# Biaxial strain in the (110) plane as a control on the volume per atom of La2AlFeO6 (I4/m)

Calculations with MACE-MPA-0 in MACE are used to determine the biaxial strain in the (110) plane at which La2AlFeO6 (I4/m) has a volume per atom of 11.51 Å³, to within 0.04 Å³. Calculations are available only at the following settings: -3, -1.5, 0, +1.5 and +3 %.

The first run, at -3 %, gives 11.44 Å³.

The current value is too low, and the physics offers a clear guide here: stretching a crystal usually gives it more volume. Following this, the search turns to -1.5 %, where the value is 11.62 Å³. The search ends without a suitable setting. The target, 11.51 Å³, falls between the results for -3 % and -1.5 %, two adjacent settings, and neither lies within the tolerance. The nearer result is that of -3 %, at 11.44 Å³. Interpolating linearly between them suggests the target would be reached near -2.4 %.